**A search for a given transverse speed of sound among crystals that contain nickel**

We search 14 crystals that contain nickel for a transverse speed of sound of 2.2 km/s, within 0.1 km/s, using CHGNet 0.3.0 calculations in the chgnet package, one candidate after another. Below, the known mean atomic mass of each candidate is listed:

```
candidate	structure	mean atomic mass (u)
NiCuO4	Imma	31.04
FeNi3	Cu3Au type	57.98
Ba4FeNiO8	Pc	56.56
HfNiO3	R-3	57.04
GaNi3	Cu3Au type	61.45
Cs2NiF6	Fm-3m	48.72
InNi2PO6	R3	35.92
Y2ZnNiO6	R-3	39.79
Ti2CoNiO6	R3	30.94
Ni3Ge	Cu3Au type	62.18
Ba2VNiO6	P4/mmm	48.03
La2NiSnO6	P2_1/c	55.12
La2CdNiO6	R-3	54.49
Ti2FeNiO6	R3	30.63
```

For crystals that contain nickel, the mean atomic mass and the transverse speed of sound mostly move in opposite directions in earlier results, with a higher mean atomic mass going with a lower transverse speed of sound. The choice below follows this. First, Ba2VNiO6 is calculated, giving 2.9 km/s. The result is too high, so the search moves to a higher mean atomic mass. For GaNi3, with 61.45 u, the value is 2.0 km/s. Taking a straight line through the last two points, the target falls at a mean atomic mass of about 58.47 u. Nearest among the rest is FeNi3 at 57.98 u, giving 2.1 km/s. This crystal matches the target of 2.2 km/s within the tolerance, so it is the one we were looking for.